Selecting by ionisation energy among films that contain strontium

My question here is which of 10 films that contain strontium reaches an ionisation energy of 8.1 eV, with a tolerance of 0.2 eV. I answered it by calculating candidates one after another with PBE0@PBE in GPAW. I did not relax the structures with the method used for the properties but beforehand, with PBE.

I begin with the band gap of the candidates, known from earlier calculations and given in the table below.

| candidate | crystal structure | film | band gap (eV) |
|---|---|---|---|
| SrCa2Br2F4(110) | – | 10 Å, Br at the surface | 6.21 |
| SrCO3(110) | Pnma | 8.4 Å | 5.58 |
| SrPbCl4(11-20) | R-3m | 10.0 Å | 5.98 |
| Sr2NF(11-20) | R-3m | 3.8 Å | 1.98 |
| SrMg2N2(11-20) | P-3m1 | 3.6 Å | 2.12 |
| BaSrS2(001) | – | 12 Å, Ba at the surface | 3.92 |
| SrCaTeS(11-20) | R3m | 8.8 Å | 3.49 |
| Sr2HfO4(010) | Pbam | 5.2 Å | 4.65 |
| Sr2ClF3(11-20) | R3m | 8.3 Å | 7.14 |
| SrCaH4(100) | Pmn2_1 | 7.5 Å | 4.84 |

To choose among the candidates, I rely on a trend seen in earlier results for films that contain strontium: where the band gap is larger, the ionisation energy is mostly higher as well. For SrCO3(110), the first candidate, I obtain 7.1 eV. Since the value falls short of the target, the next candidate should have a larger band gap. I chose SrCa2Br2F4(110) (6.21 eV) and obtained 8.8 eV. On a linear estimate, the target corresponds to a band gap of about 5.95 eV. Among the candidates not yet tried, SrPbCl4(11-20) is closest with 5.98 eV. Its result is 8.1 eV. The search is over: this is the crystal that meets the target of 8.1 eV.